Selection of crystals that contain palladium by maximum zone-centre phonon frequency without LO shift

The aim was to find which of 9 crystals that contain palladium had a maximum zone-centre phonon frequency without LO shift of 166.4 cm⁻¹, within 8.0 cm⁻¹. The maximum zone-centre phonon frequency without LO shift was calculated for one candidate at a time with SevenNet-0 in SevenNet. Known values of mean atomic mass for the candidates are listed below.

```
candidate   structure  mean atomic mass (u)
Pd3PtSi8        Pm-3m                 61.59
Co6PdPt        P4/mmm                 81.89
Ag6AuPd        P4/mmm                118.83
PdRuSn8         I-4c2                115.72
Mn6PdRuN2      P4/mmm                 56.51
NiPdPt2Si4         Pm                 83.45
MgPdTe4        P2_1/c                106.85
Mn2FePd9       P4/mmm                 93.63
Co2NiPdPt2       C2/m                112.19
```

For crystals that contain palladium, earlier results indicated that the maximum zone-centre phonon frequency without LO shift is mostly lower where the mean atomic mass is higher. This was used to pick candidates. The first calculation, for Pd3PtSi8, gave a maximum zone-centre phonon frequency without LO shift of 235.7 cm⁻¹. The value exceeded the target, so the search moved to a higher mean atomic mass, taking Co6PdPt (81.89 u). It gave 198.3 cm⁻¹. A linear estimate from the last two results placed the target near a mean atomic mass of 99.20 u. The closest remaining candidate was Mn2FePd9, at 93.63 u, which gave 168.6 cm⁻¹. This was the crystal that had been looked for, and the search ended after three runs.